We screened 8 crystals that contain magnesium for a minimum direct gap of 4.37 eV, within 0.20 eV, by calculating one candidate at a time with DSH in VASP. The crystal structures had been relaxed with r2SCAN before these calculations. The table below gives the known mean atomic mass of each candidate.

```
candidate  structure  mean atomic mass (u)
MgZnSe2          R3m                    62
MgZnS2           R3m                    38
MgZn2O3         P3m1                    34
MgCN2           R-3m                    16
MgSiP2         I-42d                    29
MgZnTe2          R3m                    86
Mg5Se4S         Immm                    47
MgSO4           Cmcm                    20
```

Candidates were chosen according to earlier findings for crystals that contain magnesium, in which a higher mean atomic mass mostly accompanied a smaller minimum direct gap.

For MgCN2, calculated first, the minimum direct gap came out as 7.19 eV. The value lay above the target, and the search moved to a higher mean atomic mass. The candidate MgZnS2, with a mean atomic mass of 38 u, gave 4.39 eV. The result met the target of 4.37 eV within the tolerance, and this crystal was taken as the one sought.